**Finding a crystal with a given density among crystals of three elements**

Question: which of 15 crystals of three elements has a density of 6.3 g/cm³, within 0.1 g/cm³? The density is calculated for one candidate at a time with rigid-ion Morse in LAMMPS. Candidates with their known mean atomic mass:

```
candidate	mean atomic mass (u)
Mg5Zn3O8 (R3m)	28
Si3GeO8 (C2)	24
Zn2SiO4 (I4/mmm)	32
ScAlO3 (R3c)	24
ZrSnO4 (Pmmm)	46
SrSnO3 (I4/mcm)	51
Mg3ZnO4 (R3m)	25
MnFe2O4 (spinel)	33
CaSnO3 (Pnma)	41
Zr2TiO6 (I4/mmm)	36
ScAlO3 (R-3)	24
Ca2Ge3O8 (C2/m)	33
Si3SnO8 (Immm)	28
ZnNi4O5 (R-3m)	38
Ca2MgO3 (P-3m1)	25
```

Guide for the search: in crystals of three elements, earlier results pair a higher mean atomic mass mostly with a higher density.

The first candidate, Zr2TiO6, gives 5.6 g/cm³.

Since the value is below the target, CaSnO3 follows, with its higher mean atomic mass of 41 u. It gives 5.6 g/cm³.

A higher mean atomic mass should raise the result. Candidate ZrSnO4 (46 u) gives 6.1 g/cm³.

Straight-line estimate: mean atomic mass 48 u. Next: SrSnO3, at 51 u. Result 6.3 g/cm³.

That matches the target within tolerance. The search ends with this crystal.